Here the question is which of 12 films that contain tin reaches a surface energy of 0.55 J/m², give or take 0.03 J/m². The surface energy is computed for one candidate at a time, with MACE-MPA-0 in MACE 0.3.16.

From earlier calculations we already know the mean nearest-neighbour distance of every candidate, as the following table shows.

```
candidate        crystal structure    film  mean nearest-neighbour distance (Å)
PtSn4(110)                    Ccce   8.5 Å                                 2.74
MgSn2O3(010)                P2_1/m   4.0 Å                                 2.09
CoCuSn2(11-20)               P-3m1   7.9 Å                                 2.54
Cd2Sn3O8(110)                 C2/m  10.9 Å                                 2.08
Ba2Sn(010)                    Pnma   5.5 Å                                 3.51
LiCuSn2(11-20)               P-3m1   8.5 Å                                 2.65
SnPb2Se3(11-20)              P-3m1   8.6 Å                                 2.84
Ni3Sn4(001)                   C2/m  10.2 Å                                 2.58
Sn4PbSe5(100)               I4/mmm   4.3 Å                                 2.80
NiAuSn2(11-20)               P-3m1   8.3 Å                                 2.62
Si6SnPb(11-20)                 R3m  12.3 Å                                 2.45
CdSnP2(11-20)                  R3m   6.3 Å                                 2.54
```

Earlier results for films that contain tin show that those with a larger mean nearest-neighbour distance mostly have a lower surface energy, and we use this to guide the choice.

We start with CoCuSn2(11-20), which gives 1.00 J/m². Since the result is above the target, the next candidate should have a larger mean nearest-neighbour distance. We choose SnPb2Se3(11-20) (2.84 Å), which gives 0.19 J/m². From a straight line through the two most recent results, the target corresponds to a mean nearest-neighbour distance of about 2.71 Å. The closest remaining crystal is PtSn4(110) (2.74 Å), with a result of 0.53 J/m². The result is within the tolerance, so this is the crystal we were looking for.